## Films that contain oxygen selected by their electron affinity

The aim is to find, among 13 films that contain oxygen, a crystal with an electron affinity of 3.180 eV, allowing 0.100 eV. Calculations with r2SCAN+rVV10 in VASP 6.6.1 are done for one candidate after another. Structural relaxation had been carried out beforehand with r2SCAN, and these structures were used without change.

Each candidate's band gap is known from earlier calculations. These values are shown below.

| candidate | crystal structure | film | band gap (eV) |
|---|---|---|---|
| CdO(11-20) | wurtzite | 3.6 Å | 1.5 |
| GeO2(110) | rutile | 15.6 Å | 2.1 |
| SnO2(001) | Fd-3m | 8.9 Å | 1.6 |
| CaMoO4(001) | I4_1/a | 5.7 Å | 4.0 |
| CsClO3(11-20) | R3m | 6.3 Å | 6.0 |
| NbVO5(010) | Cm | 9.2 Å | 2.1 |
| LiHC2O2(010) | P-1 | 14.1 Å | 3.4 |
| Bi2O3(010) | P2_1/c | 8.1 Å | 2.9 |
| ThSeO(100) | P4/nmm | 10.0 Å | 1.8 |
| LaOF(0001) | R-3m | 13.4 Å | 4.4 |
| Sc2HfGeO7(010) | Cm | 4.4 Å | 3.8 |
| Al2CO(11-20) | P-6m2 | 5.2 Å | 2.1 |
| NaReO4(001) | I4_1/a | 11.5 Å | 3.8 |

For films that contain oxygen, earlier results indicate that the electron affinity is mostly smaller where the band gap is larger. This relation helps in choosing which candidate to try.

The first candidate is SnO2(001), and its electron affinity comes out as 4.955 eV.

Being above the target, this result leads us to LiHC2O2(010), which has a larger band gap of 3.4 eV. The calculation returns 3.212 eV.

Since this result falls within the tolerance, this is the crystal that was sought, found after two runs.